### Setting the volume per atom of Ge3N4 (Fd-3m) through the biaxial strain in the (001) plane

We search for the biaxial strain in the (001) plane that brings the volume per atom of Ge3N4 (Fd-3m) to 10.051 Å³ ± 0.020 Å³. All runs use PBE+D3(BJ) in VASP. The available settings are -1.5, -0.75, 0, +0.75 and +1.5 %. No other settings can be run.

The search begins at 0 %, which gives 10.232 Å³. The value so far is too high. Since stretching a crystal usually gives it more volume, the next setting is −1.5 %. It gives 10.058 Å³. The result meets the target of 10.051 Å³ within the tolerance. The search ends after two runs.